The task is to find, among 10 films with (010) faces that contain silicon, one with a work function of 4.462 eV ± 0.050 eV. Candidates are calculated one after another with PBE in VASP.

For each candidate, the table lists the mean nearest-neighbour distance obtained in earlier calculations.

```
candidate        crystal structure                     film  mean nearest-neighbour distance (Å)
NiIrSi2(010)                Pmc2_1                    6.0 Å                               2.2995
PdWSi(010)                    Pnma                    5.5 Å                               2.4315
WSiGe(010)                       –   8 Å, Ge at the surface                               2.5936
ZrHfCo4Si4(010)               C2/m                    7.5 Å                               2.3384
Pd5PtSi3(010)                 Amm2                   16.8 Å                               2.4419
ZrSi(010)                     Pnma                    7.6 Å                               2.5570
TiVSi4(010)                   Amm2                    5.2 Å                               2.4762
ZrSiGe(010)                   Fdd2                   11.4 Å                               2.6390
NiPtSi2(010)                     –  12 Å, Pt at the surface                               2.3355
HfPtSi(010)                   Pnma                    3.9 Å                               2.5628
```

In earlier results for films with (010) faces that contain silicon, those with a larger mean nearest-neighbour distance mostly had a smaller work function. This trend is used to decide which candidate to try next.

Starting with Pd5PtSi3(010), the calculated work function is 4.659 eV. The value is too high, so the search turns to a larger mean nearest-neighbour distance: TiVSi4(010), at 2.4762 Å, gives 4.504 eV. This value satisfies the tolerance, and the search among the crystals stops with this one.